This section determines, by r2SCAN calculations in VASP 6.6.1, the share of Ni replaced by Co for which the density of Ni3PtGe4 (Pm) is 9.733 g/cm³, within 0.010 g/cm³. The setting can take only the values 0, 33.3, 66.7 and 100 %, and no others are available for calculation.

The initial run is made at 100 % and gives 10.000 g/cm³. At the limit of the range the value obtained was higher than required. The search therefore moves inward to 66.7 %, for which the calculation gives 9.914 g/cm³.

The last step went the right way but not far enough, so the next run is made further on, at 33.3 %. It gives 9.855 g/cm³. The next run continues in the same direction, to 0 %, as the last step did not go far enough. It gives 9.733 g/cm³. This satisfies the tolerance. In total the search comprised four runs.